# Pressure required for a given band gap of MoS2 (P6_3/mmc)

This search looks for the pressure that gives MoS2 (P6_3/mmc) a band gap of 1.04 eV, allowing 0.02 eV. All runs are done in VASP with G0W0@PBE. The structures used here come from a prior relaxation with rev-vdW-DF2. The available settings are restricted to 0, 1.5, 3 and 4.5 GPa.

A first calculation at 0 GPa gives 1.35 eV. Because the starting setting lies at the edge of the range and its result is too high, the remaining settings all lie on one side. Of these, 3 GPa is run next and yields 1.11 eV. The last two runs define a straight line that meets the target at about 3.9 GPa. At 4.5 GPa, the nearest setting available, the result is 1.03 eV. With this result inside the tolerance of the target, the search is complete.